Finding the strain along [1-100] under uniaxial stress that gives CoNiCu (P3m1) the density we want

You wanted to know at which strain along [1-100] under uniaxial stress CoNiCu (P3m1) has a density of 8.97 g/cm³, to within 0.01 g/cm³. I ran EAM in LAMMPS 22 Jul 2025 at several settings to find out. Runs are possible at -3, -2, -1 and 0 % and at no setting in between.

I started at -3 %, which gave 9.00 g/cm³. With the current value too high, and given that stretching a crystal usually lowers its density, the sensible next step was -2 %. It produced 8.97 g/cm³. Since that falls inside the tolerance, no further runs were needed. In total it took two runs.